### Adjustment of the pressure to reach a chosen density for LaLuAl2O6 (P-3m1)

For LaLuAl2O6 (P-3m1), we look for the pressure giving a density of 6.24 g/cm³, accepting results within 0.02 g/cm³. The calculations use PBEsol in GPAW. Runs are possible at 0, 3, 6, 9 and 12 GPa and at no other setting.

The search begins with a run at 3 GPa. The result is 6.34 g/cm³. Because pressure raises the density and the current value is too high, the workflow selects 0 GPa as the next setting. It returns 6.23 g/cm³. That is within the tolerance of the target value, and no further runs are needed. Interpolated between runs, the exact value of 6.24 g/cm³ corresponds to about 0.27 GPa.